The task is to pick from 11 point defects in crystals that contain tantalum the one whose defect formation energy is 2.282 eV, to within 0.200 eV. Each candidate in turn is calculated with r2SCAN, using VASP. From earlier calculations, the candidates have these maximum shifts of a host atom:

```
candidate    crystal structure                                              defect  max. shift of a host atom (Å)
LuYTa2O8                    C2                    H interstitial, cell of 25 atoms                          0.313
TiTaNbC3                  I4mm                 Ti-on-Nb antisite, cell of 30 atoms                          0.029
ScTaGa2Pt2              Pmc2_1                 Ga-on-Sc antisite, cell of 24 atoms                          0.405
Ta                         bcc                    H interstitial, cell of 33 atoms                          0.064
HfTaCN                     R3m                         N vacancy, cell of 27 atoms                          0.042
TaNbVC3                   P3m1                  V-on-Nb antisite, cell of 24 atoms                          0.123
Ta2C                 CdI2 type                         C vacancy, cell of 26 atoms                          0.039
Ta2Nb2CN3                 P3m1  Ta vacancy (next to 3 C and 3 N), cell of 31 atoms                          0.140
Ta5Si3                  I4/mcm         Si vacancy (10-fold site), cell of 31 atoms                          0.068
Zr3Ta3Al2C4              P-3m1                        Al vacancy, cell of 35 atoms                          0.070
Ta2VC3                  I4/mmm                        Ta vacancy, cell of 29 atoms                          0.175
```

Earlier results for point defects in crystals that contain tantalum link the two properties: a larger maximum shift of a host atom usually means a higher defect formation energy. We use this to choose.

1. First comes the C vacancy in Ta2C, with a result of 1.171 eV.
2. That is too low. So we take a crystal with a larger maximum shift of a host atom: the V-on-Nb antisite in TaNbVC3, at 0.123 Å. It gives 0.339 eV.
3. The rule of thumb failed for the V-on-Nb antisite in TaNbVC3. Its result is further from the target, so maximum shift of a host atom is not the whole story. The search continues. Since the value is too low, the next candidate has a larger maximum shift of a host atom. That is the H interstitial in LuYTa2O8, with 0.313 Å. Its result is 2.240 eV.

That matches the target of 2.282 eV. The search ends here.